I was looking for one among 14 crystals of space group P4/nmm with a phonon-limited resistivity at 300 K of 21.78 μΩ cm, to within 1.00 μΩ cm. Each candidate was calculated in turn in the unnamed plane-wave code using r2SCAN.

I started from the Drude plasma energy values that earlier calculations had produced for the candidates:

| candidate | Drude plasma energy (eV) |
|---|---|
| BaMgGa | 3.252 |
| TiCuW | 4.430 |
| ScTiSi | 2.652 |
| TiTaN | 3.679 |
| InCu2 | 9.409 |
| TiCu | 4.315 |
| NiRu | 7.094 |
| Nb2Pd | 4.928 |
| IrRu | 9.648 |
| TaSiSb | 2.473 |
| TaSiP | 2.613 |
| NiPtGe | 3.556 |
| TaSiAs | 2.735 |
| V2Pd | 4.598 |

I relied on a trend seen in earlier results for crystals of space group P4/nmm: a higher Drude plasma energy mostly came with a lower phonon-limited resistivity at 300 K.

I started with IrRu, which gave 8.05 μΩ cm. The result was below the target, so the next candidate needed a lower Drude plasma energy. I chose NiRu (7.094 eV), which gave 10.87 μΩ cm. Since the value was too low, I went for Nb2Pd, with a lower Drude plasma energy of 4.928 eV. It came out at 22.09 μΩ cm. That matched the target of 21.78 μΩ cm within the tolerance, which made this crystal the answer.